### Which of the crystals that contain caesium has the wanted elastic constant C44

Goal: an elastic constant C44 of 4.8 GPa, to within 0.4 GPa. The candidates are 10 crystals that contain caesium. PBEsol calculations in ABINIT are run for one at a time. From earlier calculations, we already have the mean nearest-neighbour distance for each candidate:

| candidate | structure | mean nearest-neighbour distance (Å) |
|---|---|---|
| Cs2YAgI6 | Fm-3m | 3.2083 |
| CsAu | CsCl type | 3.6138 |
| CsSrF3 | cubic perovskite | 2.5661 |
| CsHgF3 | cubic perovskite | 2.4801 |
| CsSnF3 | cubic perovskite | 2.5537 |
| CsPbF3 | cubic perovskite | 2.6079 |
| CsRbO | half-Heusler | 2.9771 |
| Cs2YAgF6 | Fm-3m | 2.4023 |
| CsH | rock salt | 3.1253 |
| CsCdF3 | cubic perovskite | 2.4172 |

A rule from earlier results applies to crystals that contain caesium. Those with a larger mean nearest-neighbour distance mostly have a lower elastic constant C44. So the mean nearest-neighbour distance guides the choice. We start with CsHgF3. The result is 12.9 GPa. The value is above the target. Next is CsRbO, with a larger mean nearest-neighbour distance of 2.9771 Å. It gives 0.3 GPa. Too low. We move to a smaller mean nearest-neighbour distance and pick CsPbF3 (2.6079 Å). The result is 9.7 GPa. The search ends here without a match. From the results so far and the rule behind the search, the wanted crystal should have a mean nearest-neighbour distance between 2.6079 Å and 2.9771 Å. None of the untried candidates falls in that range. The closest result came from CsRbO, at 0.3 GPa.